At what pressure does the lattice parameter c of ScAuGe (P6_3mc) reach 6.78 Å, to within 0.01 Å? We answer this with calculations using r2SCAN in the unnamed plane-wave code. Only the settings 0, 2.5, 5 and 10 GPa are open to calculation, so the search proceeds over this list alone.

A first calculation at 2.5 GPa yields 6.84 Å. At this stage the value is too high. It is known that pressure usually shortens the lattice parameters, and so the setting 10 GPa should bring the value closer to the target. The run gives 6.65 Å. If the last two results are joined by a straight line, the target falls at about 4.9 GPa. We calculate at 5 GPa, the available setting nearest to it, and get 6.77 Å. This falls within the tolerance, and with it the search ends after three runs in all.